For Zr2HfCN2 (C2/m), the biaxial strain in the (001) plane giving a mean nearest-neighbour distance of 2.2891 Å within 0.0006 Å is located by calculations with PET-OMat-S in UPET 0.3.1. Calculations are available only at the following settings: -0.5, 0, +0.5 and +1 %.

Starting at 0 %, the calculation returns 2.2806 Å.

It is known that stretching a crystal usually moves its atoms apart. As the value was too low, the search moved to +1 %, and the result was 2.2887 Å.

This lies within the tolerance of the target value, and the search ends here.